# Tuning the change in volume per atom of KAsO3 (Fd-3m) by pressure

To determine the pressure that gives KAsO3 (Fd-3m) a change in volume per atom of -9.655 % (within 0.300 %), I performed calculations with PET-OMat-S in UPET. The available data are limited to the settings 4, 8, 12 and 16 GPa.

The run at 12 GPa, with which I began, gives -7.926 %. As the value is too high and its dependence on the setting is not yet known, I made a second run at 4 GPa. It gives -3.065 %. A linear estimate from the last two results places the target near 14.8 GPa. I therefore ran at 16 GPa, the closest setting available, which gives -9.851 %. This meets the target of -9.655 % within the tolerance, which concludes the search.